Here are 11 crystals that contain tin. We want one whose longitudinal speed of sound comes to 7.19 km/s, within 0.20 km/s. Candidates are calculated one after another with MACE-MPA-0 in MACE. The mean atomic mass of each candidate is known in advance, as the table shows:

```
candidate,mean atomic mass (u)
Sn3Pb4Te7 (C2/m),148.4
Si6GeSnC6 (R3m),30.9
Hf2GeSnO8 (Immm),56.4
Cu3Au5Sn8 (C2/m),132.8
NaFeSn2O6 (C2/c),41.2
SiGe2SnO8 (P2/m),35.0
GeSnO4 (P2_1/c),42.6
Ge2SnN4 (P2_1/m),45.7
SiGeSn2O8 (Immm),38.8
FeNi6Sn (P4/mmm),65.8
YMn6Si3Ge2Sn (P-6m2),59.0
```

Past calculations on crystals that contain tin point to a trend. A higher mean atomic mass mostly comes with a lower longitudinal speed of sound. This guides the choice of candidates.

1. Starting with Sn3Pb4Te7, we get 2.99 km/s.
2. This is below the target. A candidate with a lower mean atomic mass should help, and Hf2GeSnO8 has one, at 56.4 u. Its result is 6.28 km/s.
3. By a linear estimate, the target sits at a mean atomic mass of about 31.0 u. The best match left is Si6GeSnC6, whose mean atomic mass is 30.9 u. The calculation gives 8.04 km/s.
4. Following a straight line through the last two points leads to a mean atomic mass of about 43.2 u. Among the remaining crystals, GeSnO4 is closest, at 42.6 u. It yields 7.25 km/s.

The result falls within the tolerance. This is the crystal the search set out to find.